**Band gap of WMo3S8 (Imm2) as a function of biaxial strain in the (010) plane**

Problem: at which biaxial strain in the (010) plane does the band gap of WMo3S8 (Imm2) reach 0.82 eV, within 0.02 eV? Calculations with r2SCAN+rVV10 in VASP answer this. The structures used here are those relaxed with r2SCAN+D3(BJ). Admissible settings: -2, -1, 0, +1 and +2 %. No intermediate values can be computed.

First run: 0 %, result 0.99 eV. The value is too high, and the direction is not yet known. A second run at −1 % gives 1.03 eV. Wrong direction. The next run, at +2 % on the other side, gives 0.62 eV. From the last two runs, a straight line puts the target near +0.5 %. Taking the closest setting, +1 %, gives 0.82 eV. The tolerance is met, so no further run is needed.